The question considered here is the share of Gd replaced by Y at which GdScO3 (Pnma) attains a band gap of 4.515 eV, with a tolerance of 0.060 eV. Calculations with PBEsol, carried out in the unnamed code, are used to answer it. Calculations are available only at 0, 25, 50, 75 and 100 %.

At 50 %, the starting point, the calculation gives 3.435 eV. This is below the target. As a single run does not show which direction to take, a second run is made at 25 %. It gives 3.352 eV. The last step moved the value away from the target. The next run is therefore made on the other side, at 100 %, and gives 4.513 eV. With this result inside the tolerance, the search is complete after three runs.

The runs described above are listed below in the order in which they were carried out.

```
share replaced (%)  band gap (eV)
50                          3.435
25                          3.352
100                         4.513
```